### Search over pressure for a target heat capacity at 300 K of LiF (rock salt)

This section determines the pressure for which LiF (rock salt) has a heat capacity at 300 K of 18.2 J/(K·mol of atoms), with a tolerance of 0.1 J/(K·mol of atoms). The calculations were done with VASP at the PBEsol level. Permitted settings for the runs: 0, 5, 10, 15 and 20 GPa.

The search starts at 0 GPa, with a result of 21.1 J/(K·mol of atoms). Starting from an end setting gave a result that is too high. The search therefore proceeds in the one direction left open, to 5 GPa, where the result is 20.0 J/(K·mol of atoms).

The linear estimate is 13.2 GPa. The next run is therefore at 15 GPa, and it gives 18.4 J/(K·mol of atoms). The target has not yet been reached in this direction, and 20 GPa is tried next. The result is 17.8 J/(K·mol of atoms). No setting satisfies the tolerance. The neighbouring settings 15 GPa and 20 GPa bracket the target of 18.2 J/(K·mol of atoms), and of these 15 GPa comes closest, with 18.4 J/(K·mol of atoms). Interpolating linearly between them places 18.2 J/(K·mol of atoms) at about 16.7 GPa.